**Locating the pressure at which Ta2NbW2C5 (R-3m) reaches a target density**

This section describes a search: at which pressure does the density of Ta2NbW2C5 (R-3m) come to 13.558 g/cm³, within 0.020 g/cm³? The calculations were done with PBE, using SIESTA. The choice is limited to 0, 2.5, 5, 7.5 and 10 GPa. Runs at other settings are not possible.

We start at 0 GPa and obtain 13.357 g/cm³.

The result so far is too low, and pressure raises the density. On that basis the search continues with 5 GPa, which returns 13.551 g/cm³.

This meets the target of 13.558 g/cm³ within the tolerance, so no further runs are needed.